Aim: find the biaxial strain in the (001) plane at which the Fermi velocity of TiRu (CsCl type) reaches 6.486 ×10⁵ m/s, within 0.010 ×10⁵ m/s. Calculations with PBE in CP2K answer this. Only the settings -0.5, 0, +0.5 and +1 % can be computed.

At 0 %, the first run gives 6.428 ×10⁵ m/s. The value so far is too low. A second run follows at +0.5 %, to see which way to go. Result: 6.363 ×10⁵ m/s.

From the last two runs, a straight line puts the target at about -0.45 %. At -0.5 %, the closest setting, the run gives 6.483 ×10⁵ m/s. This is within the tolerance. The search ends.